The question is at which biaxial strain in the (0001) plane the volume per atom of TaN (WC type) reaches 10.80 Å³, within 0.01 Å³. Calculations with PBEsol in Quantum ESPRESSO are used to answer it. Calculations are available only at 0, +0.5, +1 and +1.5 %.

Starting at 0 %, the calculation returns 10.62 Å³. Because stretching a crystal usually gives it more volume, the search can respond to a value that is too low in a definite way. It continues with +1 %. That run gives 10.80 Å³. This meets the target of 10.80 Å³ within the tolerance. Two runs were needed in total.